Screening films with (111) faces for a target ionisation energy

Here is how I searched 10 films with (111) faces for an ionisation energy of 4.864 eV, within 0.100 eV. The runs used PBEsol in VASP, one candidate at a time. The structures were relaxed first, with PBE. These calculations used them as they were. These are the band gaps from earlier calculations, one per candidate.

| candidate | crystal structure | film | band gap (eV) |
|---|---|---|---|
| Cd3Br2F4(111) | – | 10 Å, Br at the surface | 1.95 |
| SrH2(111) | fluorite | 6.8 Å | 1.94 |
| Cs2TeCl6(111) | Fm-3m | 18.7 Å | 2.76 |
| Cu2O(111) | Pn-3m | 7.5 Å | 0.53 |
| CdF2(111) | – | 10 Å, F at the surface | 2.98 |
| Si(111) | diamond | 9.5 Å, H-capped | 1.03 |
| Cs2SnI6(111) | Fm-3m | 13.9 Å | 0.44 |
| K2PtCl6(111) | Fm-3m | 17.3 Å | 1.83 |
| Rb2TeCl6(111) | Fm-3m | 18.3 Å | 2.65 |
| Ge(111) | diamond | 10.0 Å, H-capped | 0.28 |

The choice follows a trend seen for films with (111) faces: where the band gap is larger, the ionisation energy is mostly higher too.

I started with CdF2(111), which gave 8.315 eV. Too high. Next was Ge(111), with a smaller band gap of 0.28 eV. The result was 4.507 eV. A straight line through the last two results puts the target at a band gap of about 0.53 eV. Of those left, Cu2O(111) comes nearest, at 0.53 eV. It gave 4.943 eV. This one fits, so I stopped here.